## AlGa5N6 (P3m1): band gap as a function of biaxial strain in the (10-10) plane

Which biaxial strain in the (10-10) plane gives AlGa5N6 (P3m1) a band gap of 3.24 eV? The tolerance is 0.02 eV. Runs with HSE06@PBE in GPAW 26.7.0 settle this. Before these calculations, all structures were relaxed with PBE. Runs are available only at the following settings: -3.6, -2.4, -1.2 and 0 %.

At 0 % the result is 3.20 eV.

The opening run used the extreme setting at one end. Its value lay below the target. The remaining candidates all lie on one side of it. Of these, -1.2 % comes next. It yields 3.31 eV. The results for -1.2 % and 0 % straddle 3.24 eV. The two settings are neighbours, so no setting lies between them. Neither result is close enough. The closest setting is 0 %, with a value of 3.20 eV. The target would be reached at about -0.4 % on a straight line.